We looked for the biaxial strain in the (001) plane at which YNbO4 (P2_1) has a density of 5.75 g/cm³, to within 0.01 g/cm³, using TPSS in VASP. Only the settings -3, -2, -1 and 0 % were available for the runs.

A first run was made at 0 % and gave 5.57 g/cm³. Because stretching a crystal usually lowers its density and the last result was too low, the next setting followed directly: -2 %. Its run gave 5.69 g/cm³. The last two runs, joined by a straight line, pointed to about -3.0 %. The next run was at -3 %, the nearest available setting, and gave 5.75 g/cm³. The value was within the tolerance, so we stopped after three runs.